### Picking a crystal by its elastic constant C13 among crystals of space group P3m1 that contain sulfur

Take 17 crystals of space group P3m1 that contain sulfur. We're looking for an elastic constant C13 of 40.09 GPa, to within 0.80 GPa. We compute one candidate at a time, with PET-OMat-S in UPET.

Earlier calculations gave the volume per atom for every candidate. The table lists them.

```
candidate    volume per atom (Å³)
Zn4TeS3                     22.39
Be3Cd3TeS5                  21.26
Zn2Cd4Se3S3                 25.92
Zn5HgS6                     21.23
HgPbSeS                     33.68
CuHgSeS                     23.58
Cd2Hg2TeS3                  28.94
Zn4Se3S                     22.76
HgPbTeS                     35.85
Mg2Hg4Te3S3                 30.48
ZnCd2HgS4                   24.85
AgGaS2                      19.45
MgZn5Se2S4                  21.80
In2CS                       21.45
MgHgS2                      24.97
Hg6Se5S                     30.19
Hg4Te2SeS                   32.86
```

In crystals of space group P3m1 that contain sulfur, earlier results link the two the other way round. A larger volume per atom mostly means a lower elastic constant C13. We let that steer the choice.

For In2CS, the elastic constant C13 is 25.25 GPa. That's our starting point. The value is too low, so we move to a smaller volume per atom. We take AgGaS2 (19.45 Å³) and get 45.89 GPa. Draw a straight line through the last two results. Target at a volume per atom of about 20.01 Å³. So we take Zn5HgS6, whose volume per atom is 21.23 Å³. That gives 39.62 GPa. That matches 40.09 GPa. This is the one. It took three runs.